Adjustment of the lattice parameter c of GaInSbAs (P2) by variation of the share of In replaced by Al

The lattice parameter c of GaInSbAs (P2) is to be brought to 6.057 Å, within 0.010 Å, by choice of the share of In replaced by Al. Runs at several settings are calculated with PBEsol in VASP 6.6.1. Runs may be carried out at 0, 33.3, 66.7 and 100 %, and at no other settings.

The first run is made at 0 %, and 6.143 Å is obtained. Too high a value was returned by the first run, made at an extreme setting. This left settings on a single side, of which 66.7 % was taken next. It gave 5.988 Å. The linear estimate from the last two runs is about 37 %. At 33.3 %, the closest setting available, 6.064 Å is obtained. The target of 6.057 Å is reached within the tolerance. No further settings were tried.